The question is which of 10 crystals that contain iron has a volume per atom equal to 12.31 Å³ to within 0.05 Å³. Candidates are calculated one after another with EAM, using LAMMPS 22 Jul 2025. Known values of mean atomic mass for all candidates:

```
candidate    structure  mean atomic mass (u)
Fe2Ni2PdPt        P2/m                  88.4
FeCoCuAu          Pmm2                  93.8
Fe7Co             Cmmm                  56.2
FeNiPt2           Pmmm                 126.2
FeNiPd2           P2/m                  81.8
FeCoNiPd          P31m                  70.0
FeCoAu            Pmm2                 103.9
Fe3Pd            P-6m2                  68.5
Fe6Co2NiPt3       Amm2                  91.4
AlFeCo2        Heusler                  50.2
```

Earlier results for crystals that contain iron show that those with a higher mean atomic mass mostly have a larger volume per atom. This guides the choice of candidates.

Starting with FeCoCuAu, the calculation yields a volume per atom of 12.70 Å³. Above target. Selecting a lower mean atomic mass: FeNiPd2, mean atomic mass 81.8 u, result 13.25 Å³. The value for FeNiPd2 deviates from the trend expected from its mean atomic mass. Factors other than mean atomic mass evidently contribute. The search goes on. To lower the result, AlFeCo2 is chosen, whose mean atomic mass is lower (50.2 u). Its value is 12.15 Å³. Assuming a linear relation between the last two points gives 54.8 u. The remaining candidate closest to this in mean atomic mass is Fe7Co (56.2 u). Its value is 11.66 Å³. Contrary to the guiding assumption, Fe7Co gives a value further from the target. Mean atomic mass alone does not account for the result. Further candidates are calculated. Since the value falls short of the target, the search moves to a higher mean atomic mass. FeCoNiPd, at 70.0 u, gives 12.29 Å³. FeCoNiPd meets the target with 12.29 Å³. The search required five runs.